At which share of In replaced by Ga does the volume per atom of InP (zinc blende) reach 23.38 Å³, within 0.30 Å³? I ran PET-OMAD-S calculations in UPET 0.3.1 to find out. For this check, the available settings are 0, 25, 50, 75 and 100 %, so the answer has to come from one of those.

At 0 % the result is 25.42 Å³. The value from the first run is too high, and that run used the end setting of the range. So the only settings worth trying are on the opposite side. With 25 % the result is 24.02 Å³. That moved toward the target but fell short. The next run, at 50 %, gives 22.67 Å³. This search ends without a match. The target, 23.38 Å³, falls between the results for the neighbouring settings 25 % and 50 %, and neither is close enough. 25 % comes nearest, with 24.02 Å³. A linear estimate puts the target at roughly 37 %.

Below is the full list of runs, in the order I made them.

```
share replaced (%),volume per atom (Å³)
0,25.42
25,24.02
50,22.67
```